### Finding the thickness of a film with (10-10) faces at which PdTe (NiAs type) reaches a given surface energy

We seek the thickness of a film with (10-10) faces at which PdTe (NiAs type) has a surface energy of 0.367 J/m². A deviation of 0.005 J/m² is accepted. The surface energy is calculated with r2SCAN, using VASP. Only the settings 3.6, 7.2, 10.8 and 14.4 Å can be computed. Values between them are not available.

A first calculation at 7.2 Å yields 0.411 J/m². The result lies too high. A single run cannot tell us the direction. A second run at 10.8 Å gives 0.456 J/m².

The value moved away from the target. We therefore turn to 3.6 Å, on the opposite side. The result is 0.365 J/m². That value falls within the tolerance, and the search stops here.